The question is at which pressure the volume per atom of C (diamond) reaches 5.566 Å³, within 0.007 Å³. I answered it with r2SCAN calculations in VASP. Runs are restricted to the following settings: 0, 3, 6, 9 and 12 GPa.

Starting at 9 GPa, the result is 5.548 Å³. So far the value is too low. The next setting follows from the fact that pressure lowers the volume per atom, which points to 3 GPa. Its result is 5.619 Å³. The results at 3 GPa and 9 GPa fall on either side of the target, so 6 GPa was chosen between them. It gives 5.582 Å³. No available setting hits 5.566 Å³ within the tolerance. The target falls between 6 GPa and 9 GPa, and of these 6 GPa comes closest with 5.582 Å³. Linear interpolation between them puts the target at roughly 7.4 GPa.